This memo describes a search for the thickness of a film with (001) faces at which CaSe (rock salt) has a mean nearest-neighbour distance of 2.9370 Å, with a tolerance of 0.0010 Å. The calculations use r2SCAN in GPAW 26.7.0. Only the following settings can be evaluated: 5.9, 8.8, 11.8 and 14.7 Å.

A first calculation at 5.9 Å yields 2.9208 Å. The first run used the setting at one end of the available range, and its result was too low. Only settings on one side therefore remain, and the next run uses 11.8 Å. It gives 2.9375 Å. This is within the tolerance of the target, and the search ends.